Goal: find a crystal among 11 crystals of space group R3m with an effective hole mass of 0.29 mₑ ± 0.02 mₑ. Each candidate gets its own revPBE run in SIESTA 5.4.2. Before these calculations, the structures had been relaxed with PBE. We already have the minimum direct gap for all candidates from earlier calculations:

```
candidate   minimum direct gap (eV)
CdPbTe2                         1.3
ZnPbSeS                         1.1
Zn5TeSe2S2                      0.5
YSc2In2N5                       1.8
Al4SbAsP2                       0.7
CdPbSe2                         1.4
Sc2AlIn2N5                      2.1
Al4InSb5                        0.8
LaSc2In2N5                      1.3
CdPbS2                          1.6
CdPbSeS                         1.1
```

Guide for the choice: in earlier results for crystals of space group R3m, those with a larger minimum direct gap mostly also have a larger effective hole mass. First candidate: CdPbSeS. Its effective hole mass comes out at 0.53 mₑ. Too high. Going to a smaller minimum direct gap, I picked Zn5TeSe2S2 (0.5 eV), which gives 0.30 mₑ. That is the one. Finished after two runs.